## Screening crystals of space group P4/mmm for a target formation energy

To find a crystal among 10 crystals of space group P4/mmm whose formation energy equals -0.3989 eV/atom within 0.0600 eV/atom, we calculated the formation energy candidate by candidate using MACE-MPA-0 in MACE 0.3.16. Earlier calculations provide the mean nearest-neighbour distance for each candidate, and these values are collected in the following table.

| candidate | mean nearest-neighbour distance (Å) |
|---|---|
| BaMgCd2O4 | 2.303 |
| TiTaW2 | 2.782 |
| Ti2MnFe | 2.565 |
| Ca2ZrTiO6 | 2.144 |
| BaSr2PbO | 2.863 |
| Mg2SO | 2.393 |
| Al4CoPtRh2 | 2.563 |
| BaPbSO2 | 2.487 |
| K3Ta2NbSe9 | 2.765 |
| AlInIr6 | 2.724 |

For crystals of space group P4/mmm, a larger mean nearest-neighbour distance has mostly been found alongside a higher formation energy in earlier results, which informed the order in which candidates were examined.

The first candidate, BaPbSO2, gives a formation energy of -1.3962 eV/atom.

As the value lies below the target, the search continued with AlInIr6, which has a larger mean nearest-neighbour distance of 2.724 Å and gives -0.1167 eV/atom.

As the value lies above the target, the search continued with Ti2MnFe, which has a smaller mean nearest-neighbour distance of 2.565 Å and gives -0.3615 eV/atom.

This crystal is therefore the one sought, and the search ended after three runs.